The question here is at which strain along [001] under uniaxial stress the density of MgZnSi2N4 (P2_1) reaches 3.978 g/cm³, within 0.004 g/cm³. Calculations with MACE-MPA-0 in MACE are used to answer it. Only the settings -4.5, -3, -1.5 and 0 % were available for the runs.

The first run, at 0 %, gives 3.897 g/cm³. It is known that stretching a crystal usually lowers its density. With the present value too low, the next run therefore uses −1.5 %, which yields 3.922 g/cm³. Drawing a straight line through the last two results puts the target at about −4.9 %, so the next run is at −4.5 %, the nearest setting available. It gives 3.978 g/cm³. Since this result is close enough to the target of 3.978 g/cm³, the search ends.